# Searching among crystals of three elements for a target bulk modulus

Which of 13 crystals of three elements has a bulk modulus of 44 GPa, within 10 GPa? To answer this, candidates are calculated one after another with PBE in Quantum ESPRESSO.

Values of mean nearest-neighbour distance from earlier calculations are collected for all candidates in the following table.

```
candidate         structure  mean nearest-neighbour distance (Å)
AlBN2                 P-4m2                                1.702
CsPbF3     cubic perovskite                                2.655
Rb2WBr6               Fm-3m                                2.823
Y2InN3                 Immm                                2.410
Zn3Te2Se               P3m1                                2.576
B4PN3                    Cm                                1.626
ScAlO3                  R3c                                1.928
Zn3CdO4               Pm-3m                                2.236
SrZrO3     cubic perovskite                                2.257
BeAlNi2             Heusler                                2.401
Na4H3I                Pm-3m                                2.847
Si2As2O              Cmc2_1                                1.956
YSc2N3                 Immm                                2.276
```

Among crystals of three elements, a larger mean nearest-neighbour distance has mostly come with a lower bulk modulus in earlier results. The search used this to decide which candidate to try.

For the first candidate, SrZrO3, the result is 154 GPa. Because this is too high, we move to a larger mean nearest-neighbour distance and calculate Rb2WBr6, whose mean nearest-neighbour distance is 2.823 Å. This gives 10 GPa. From a straight line through the last two results, the target should lie at a mean nearest-neighbour distance of about 2.689 Å. CsPbF3, at 2.655 Å, is the nearest of those left and gives 39 GPa. The search stopped here, since this crystal gives the required value within the tolerance.